Question: at which strain along [110] under uniaxial stress does the band gap of ZrSO (P4/nmm) reach 1.16 eV, within 0.01 eV? We answer it with calculations using r2SCAN in the unnamed code. The available settings are -3, -2, -1 and 0 %. There are no runs at any other setting.

First run, at 0 %: 1.19 eV. We started at one end of the settings and landed too high. So the search continues on the only side left, with -2 %, giving 1.13 eV. A straight line through the last two runs reaches the target at about -1.0 %. The nearest available setting is -1 %, which gives 1.16 eV. That meets the target of 1.16 eV within the tolerance, which ends the search.

All runs so far, in the sequence in which they were made, are collected below.

```
strain (%),band gap (eV)
0,1.19
-2,1.13
-1,1.16
```